### Identifying a crystal with a specified band gap among crystals that contain silicon

This section searches 12 crystals that contain silicon for a band gap of 6.1 eV, with a tolerance of 0.2 eV. The band gap of each candidate is computed in turn with VASP at the HSE06 level. The calculations used crystal structures relaxed with PBE. The mean atomic mass of each candidate is already known and is listed below.

```
candidate   structure  mean atomic mass (u)
Zr2TiSiO8        Cmmm                 32.20
Hf2SiSnO8        Cmm2                 52.65
SiCO4           P-6m2                 17.35
SiGeP8C4        P-43m                 28.33
BaSc2Si2O8      P-3c1                 31.65
SiGe3Sn2N8         Pm                 42.53
Si2Ge           I-4m2                 42.93
Si3GeO8          Immm                 23.74
SiO2               Cc                 20.03
Si3Ge            Cmcm                 39.22
ZrTiSiSnO8        P-1                 34.49
TiSi3O8            P3                 21.68
```

The choice was guided by earlier results for crystals that contain silicon, in which a higher mean atomic mass mostly comes with a smaller band gap.

SiGe3Sn2N8 is calculated first. Its band gap is 2.5 eV. Since the value is too low, the next candidate should have a lower mean atomic mass. SiGeP8C4 (28.33 u) is chosen and gives 0.0 eV. The rule of thumb fails for SiGeP8C4, whose result is further from the target. So the mean atomic mass is not the only relevant quantity. Because the result is too low, SiCO4 is calculated next, as its mean atomic mass of 17.35 u is lower. It gives 7.4 eV. A straight line through the last two results puts the target at a mean atomic mass of about 19.28 u. Of the crystals left, SiO2 comes nearest, at 20.03 u, and gives 7.3 eV. The value exceeds the target. Next is Si3GeO8, whose mean atomic mass is higher, at 23.74 u. The result is 5.4 eV. A straight line through the last two results puts the target at a mean atomic mass of about 22.37 u. Of the candidates left, TiSi3O8 comes nearest, with 21.68 u, and it gives 6.0 eV. This crystal is therefore the one that was looked for.